A step-by-step search among crystals of space group Pm-3m for a target Young's modulus

We have 12 crystals of space group Pm-3m. We want one with a Young's modulus of 51.31 GPa, give or take 10.00 GPa. Each candidate is calculated separately with PET-OMAD-S in UPET. The next table shows one known value per candidate. It is the volume per atom, taken from earlier calculations.

| candidate | volume per atom (Å³) |
|---|---|
| Na3LiH4 | 12.485 |
| BaPb3Te4 | 35.783 |
| Sc4SN3 | 12.590 |
| Sn4AsP3 | 21.528 |
| CdNi3C | 11.031 |
| HfTi3CN3 | 10.036 |
| Cd3SnS4 | 20.484 |
| Sr3CaO4 | 16.066 |
| Sc4Se3N | 17.621 |
| Zr4P3N | 16.504 |
| Ti3InGe | 20.364 |
| TiTa3C4 | 10.696 |

Here is a useful pattern from earlier results. Among crystals of space group Pm-3m, the Young's modulus is mostly lower when the volume per atom is larger. This guides the search.

First we calculate HfTi3CN3. The result is 412.50 GPa.

This result is too high. So we pick a crystal with a larger volume per atom. We choose BaPb3Te4, whose volume per atom is 35.783 Å³. It gives 46.84 GPa.

That is a match. The crystal meets the target of 51.31 GPa, and the search ends after two runs.